## Searching crystals of space group R-3 that contain oxygen for a chosen elastic constant C11

The task is to find which of 10 crystals of space group R-3 that contain oxygen has an elastic constant C11 of 295.67 GPa, within 9.00 GPa. We shall calculate the elastic constant C11 with MACE-MPA-0 in MACE 0.3.16, taking one candidate after another. Here is the formation energy of each candidate, as found in earlier calculations.

| candidate | formation energy (eV/atom) |
|---|---|
| RbSn2As3O12 | -1.607 |
| Na2TaNbO6 | -2.694 |
| Li2NbSbO6 | -2.221 |
| SnPbB2O6 | -2.138 |
| Sc2SnPbO6 | -2.508 |
| La4Hf3O12 | -3.690 |
| LaCd2SbO6 | -1.970 |
| CaMgSi2O6 | -2.919 |
| Y2SnPbO6 | -2.528 |
| RbSn2Sb3O12 | -1.513 |

For crystals of space group R-3 that contain oxygen, earlier results suggest that the elastic constant C11 is mostly lower where the formation energy is higher. This is our guide in choosing the next candidate.

The first candidate is RbSn2Sb3O12. Its elastic constant C11 comes out as 43.59 GPa.

Too low. Following the rule of thumb, we move to a lower formation energy and try La4Hf3O12 (-3.690 eV/atom), which gives 289.89 GPa.

This lies within the tolerance, so we have found our crystal after two runs.